Here is how I found the share of Sb replaced by Bi at which Sb4Te3Se3 (C2/m) has a formation energy of −0.29 eV/atom, to within 0.01 eV/atom. All runs were done with PET-MAD-S 1.6+D3(BJ) in UPET. I should add that I can only run the calculations at 0, 25, 50, 75 and 100 % and at nothing in between.

I started at 25 % and got −0.25 eV/atom. This was above the target, but with only one run I could not tell which direction to take, so I tried 0 % next and got −0.21 eV/atom. On a straight line through the previous two points the target falls at about 50 %. Taking the nearest setting, 50 %, gave −0.29 eV/atom. Since this lies within the tolerance, the search was complete after three runs.

Below is the full list of those runs, kept in the order in which they were made.

```json
[
  {"share replaced (%)": 25, "formation energy (eV/atom)": -0.25},
  {"share replaced (%)": 0, "formation energy (eV/atom)": -0.21},
  {"share replaced (%)": 50, "formation energy (eV/atom)": -0.29}
]
```